The aim here is to find the strain along [100] under uniaxial stress at which the mean nearest-neighbour distance of Zn4Si2GeSnN8 (P1) comes to 1.854 Å, within 0.001 Å. Each step is a SevenNet-l3i5+D3(BJ) calculation run in SevenNet 0.13.0. Since calculations could be done at -3, -2, -1 and 0 % only, the question must be answered among these values.

The first run, at 0 %, gives 1.858 Å.

At present the result is too high. We know that stretching a crystal usually moves its atoms apart, and this points towards -2 %. That setting gives 1.851 Å.

Drawing a straight line through the last two results, we expect the target near -1.1 %. We therefore run at -1 %, the closest available setting, and obtain 1.854 Å.

That is close enough to 1.854 Å, and the search stops after three runs.